Among 14 crystals of space group Pm, one with a minimum direct gap of 1.304 eV, within 0.100 eV, was sought. Candidates were calculated one after another with PBEsol, using ABINIT. The formation energy of each candidate, known from earlier calculations, was as follows.

| candidate | formation energy (eV/atom) |
|---|---|
| Al4TeSeS2 | -0.5845 |
| GaAl3N4 | -1.2915 |
| In4TeSeS2 | -0.4235 |
| BaCaSn2O6 | -2.2046 |
| Zn6Te3Se2S | -0.5251 |
| Ga4TeSeS2 | -0.4419 |
| BaCaTi2O6 | -3.2028 |
| BaCaHf2O6 | -3.3936 |
| AlGa3O6 | -2.1126 |
| Sc2GaInN4 | -1.0238 |
| BaCaZr2O6 | -3.3073 |
| ZnBe3SO3 | -1.9118 |
| NaNbO3 | -2.5489 |
| WSnO5 | -1.8241 |

Among crystals of space group Pm, a higher formation energy had mostly gone with a smaller minimum direct gap in earlier results. The choice was guided by this.

The calculation for WSnO5, the starting candidate, gave 0.863 eV. Too low. The search moved to a lower formation energy and chose BaCaSn2O6, at -2.2046 eV/atom, which gave 1.260 eV. This crystal matched the target of 1.304 eV, and the search was ended after two runs.